The aim was to find the pressure at which the maximum zone-centre phonon frequency without LO shift of KH (rock salt) came to 733.96 cm⁻¹, within 10.00 cm⁻¹. The runs used LDA in VASP. Only a fixed set of settings was available for the simulations: 0, 1.5, 3 and 6 GPa.

Starting at 1.5 GPa, the calculation returned 591.30 cm⁻¹. That was too low, and a single run could not show which way to go, so a second run followed at 3 GPa. It gave 645.85 cm⁻¹. Drawing a straight line through the two latest results suggested about 5.4 GPa. The nearest setting, 6 GPa, gave 733.92 cm⁻¹. That settled it. The result lay within the tolerance, and three runs had been enough.